## Choosing the strain along [010] under uniaxial stress that gives SnPbSe2 (Amm2) a target density

At which strain along [010] under uniaxial stress does SnPbSe2 (Amm2) reach a density of 7.232 g/cm³, within 0.005 g/cm³? This is answered with rev-vdW-DF2 calculations in Quantum ESPRESSO. Only the settings -1, 0, +1 and +2 % are available for calculation.

A first calculation at −1 % gives 7.265 g/cm³. The search has so far given a value that is too high. We used the fact that stretching a crystal usually lowers its density to choose the next setting. That setting is +1 %. The result is 7.202 g/cm³. Drawing a straight line through the last two runs gives about 0.0 %. At 0 %, the nearest available setting, the result is 7.235 g/cm³. This result matches the target of 7.232 g/cm³ within the tolerance. The search ends here, after three runs.

The table below summarizes the runs described above in their original sequence.

```
strain (%)  density (g/cm³)
−1                    7.265
1                     7.202
0                     7.235
```